We determine the biaxial strain in the (001) plane at which the mean nearest-neighbour distance of BaTi2PbO6 (I4mm) reaches 2.0313 Å within 0.0010 Å, using PBEsol calculations in VASP. Calculations are available only at the following settings: -0.8, 0, +0.8 and +1.6 %.

The first run, at 0 %, gives 2.0416 Å. It is known that stretching a crystal usually moves its atoms apart. As the value so far is too high, the search moves to -0.8 %, which gives 2.0318 Å. With this result inside the tolerance, the search concludes after two runs.